Which of 13 films with (11-20) faces has a surface energy of 0.742 J/m², within a tolerance of 0.070 J/m²? To answer this, the surface energy is computed for each candidate in turn with PET-MAD-S 1.6 in UPET 0.3.1.

For each candidate the mean nearest-neighbour distance is known from prior calculations, as set out below.

| candidate | crystal structure | film | mean nearest-neighbour distance (Å) |
|---|---|---|---|
| WMo2N3(11-20) | P-6m2 | 7.1 Å | 2.10 |
| In2SbP(11-20) | P3m1 | 8.7 Å | 2.60 |
| Li4MgHg2Ge(11-20) | R3m | 11.4 Å | 2.72 |
| ZnSiSbAs(11-20) | R3m | 6.1 Å | 2.41 |
| LiNbS3(11-20) | R3c | 12.6 Å | 2.32 |
| In2AsN(11-20) | R3m | 3.9 Å | 2.20 |
| Ga2AsP(11-20) | R3m | 8.0 Å | 2.36 |
| Hg5Te2Se2S(11-20) | R3m | 4.5 Å | 2.61 |
| TaVN2(11-20) | P-6m2 | 8.6 Å | 2.04 |
| Mg4GaBi(11-20) | R-3m | 4.7 Å | 2.70 |
| GaInP2(11-20) | R3m | 6.0 Å | 2.39 |
| MoGeO2(11-20) | R-3m | 5.6 Å | 2.03 |
| MgZnO2(11-20) | P3m1 | 9.9 Å | 1.92 |

For films with (11-20) faces, the surface energy has been found in most cases to decrease as the mean nearest-neighbour distance increases, which informs the selection of the next candidate.

The search begins with TaVN2(11-20), for which the calculation gives 3.336 J/m².

Because this value is above the target, the next calculation concerns Mg4GaBi(11-20), whose mean nearest-neighbour distance is larger, at 2.70 Å. It returns 0.599 J/m².

The value lies below the target. The next candidate is therefore Hg5Te2Se2S(11-20), with a smaller mean nearest-neighbour distance of 2.61 Å, and its calculation yields 0.146 J/m².

The result for Hg5Te2Se2S(11-20) moved away from the target, contrary to the rule of thumb, which shows that the mean nearest-neighbour distance does not determine the outcome alone. The search continues nonetheless. As the result is too low, ZnSiSbAs(11-20) is chosen next, its mean nearest-neighbour distance of 2.41 Å being smaller. It produces 0.664 J/m².

A straight line through the last two results places the target at a mean nearest-neighbour distance of about 2.38 Å. Among the remaining candidates, GaInP2(11-20) comes nearest, with 2.39 Å, and gives 0.789 J/m².

Accordingly, this is the crystal sought, and no further candidates need to be examined.